The search covers 8 crystals that contain aluminium, with a Young's modulus of 86.1 GPa, within 6.0 GPa, as the aim. One candidate at a time is calculated with MACE-MPA-0 in MACE 0.3.16.

The table below lists the volume per atom of every candidate, taken from earlier calculations.

| candidate | structure | volume per atom (Å³) |
|---|---|---|
| Ti4TaNbAl9Mo | Pmmm | 16.0 |
| Al7Pd3 | Im-3m | 16.8 |
| Al2Co3Pt3 | Fmmm | 13.5 |
| AlSbO4 | I-4 | 19.5 |
| MnAlIn2O6 | P-6m2 | 11.7 |
| YAlO3 | cubic perovskite | 10.2 |
| AlIn3N4 | P-43m | 14.5 |
| Al2Ga4SbP5 | Cm | 22.1 |

Since earlier results for crystals that contain aluminium mostly pair a larger volume per atom with a lower Young's modulus, the search is steered accordingly.

1. Starting with AlIn3N4, the result is 152.7 GPa.
2. Since the result is too high, AlSbO4 is taken next, with its larger volume per atom of 19.5 Å³. It gives 29.3 GPa.
3. A straight line through the last two results puts the target at a volume per atom of about 17.2 Å³. Of the crystals left, Al7Pd3 comes nearest, at 16.8 Å³, and gives 115.9 GPa.

After three runs, the search closes without a match. The guiding rule and the data gathered point to a volume per atom between 16.8 Å³ and 19.5 Å³, but none of the remaining candidates lies there. The nearest value obtained was that of Al7Pd3, at 115.9 GPa.